Finding the pressure at which SnSiO4 (R-3m) reaches a target lattice parameter a

Using VASP 6.6.1 with PBEsol, runs at several settings were made to find the pressure at which the lattice parameter a of SnSiO4 (R-3m) is 5.68 Å, within 0.01 Å. Only the settings 0, 2, 4 and 8 GPa were available for the runs.

The first run, at 0 GPa, gives 5.75 Å.

Physics gives a clear hint here: pressure usually shortens the lattice parameters. With the value too high, the next setting to try was 4 GPa, and it produced 5.69 Å.

This value is sufficiently close to the target, and so no further runs were needed.